We look among 11 sheets that contain tin for one with a minimum direct gap of 2.8 eV, within 0.1 eV. The minimum direct gap is calculated with r2SCAN in the unnamed code, one candidate after another.

Earlier calculations provide the mean nearest-neighbour distance of every candidate. These values are collected in the following table.

| candidate | mean nearest-neighbour distance (Å) |
|---|---|
| Sn2SbPCl2 | 2.44 |
| ZnSn2O3 | 2.10 |
| ZnGeSn2O4 | 2.00 |
| SnBi2Te4 | 3.11 |
| PtSn2Se3S3 | 2.52 |
| Sn2AsPCl2 | 2.41 |
| MgSnO2 | 2.04 |
| Sc2SnTe4 | 2.96 |
| Sn3SeS5 | 2.59 |
| Sn2BiPCl2 | 2.45 |
| SnSe2 | 2.72 |

To guide the choice, we rely on earlier results for sheets that contain tin: in these, a larger mean nearest-neighbour distance is mostly found together with a smaller minimum direct gap. For Sn2BiPCl2, the first candidate, the calculation yields 0.7 eV. To raise the value, the next candidate is ZnGeSn2O4, with a smaller mean nearest-neighbour distance, namely 2.00 Å. Its result is 2.8 eV. This crystal therefore meets the target of 2.8 eV within the tolerance, and the search ends after two runs.